**Search among crystals of space group Fm-3m for a wanted formation energy**

The task was to find which of 11 crystals of space group Fm-3m had a formation energy of −2.529 eV/atom, within 0.100 eV/atom. The formation energy was calculated with MS-B86bl in VASP 6.6.1 for one candidate at a time. The following table lists the mean atomic mass, already known for each candidate.

```
candidate  mean atomic mass (u)
Ba2TiNbO6                  51.1
Ba2HfTiO6                  59.7
TiCu7                      61.6
TiIr7                     174.2
Y6Al2C                     66.6
Ba2TiSnO6                  53.7
TiPd7                      99.1
Y6Al2N                     66.8
Ba2ZrTiO6                  51.0
TiRh7                      96.0
Y6Al2O                     67.0
```

Previous results for crystals of space group Fm-3m pointed to a higher formation energy in those with a higher mean atomic mass, and this served as the guide for the search.

Y6Al2O was taken first, and its formation energy came out at −0.789 eV/atom. Since the value was too high, the next candidate had a lower mean atomic mass. This was Ba2ZrTiO6, with a mean atomic mass of 51.0 u, and it gave −3.142 eV/atom. A linear estimate based on the last two results gave a mean atomic mass of about 55.2 u. Ba2TiSnO6, with 53.7 u, came nearest of the candidates left and gave −2.590 eV/atom. With this result close enough to −2.529 eV/atom, the search among the crystals was complete.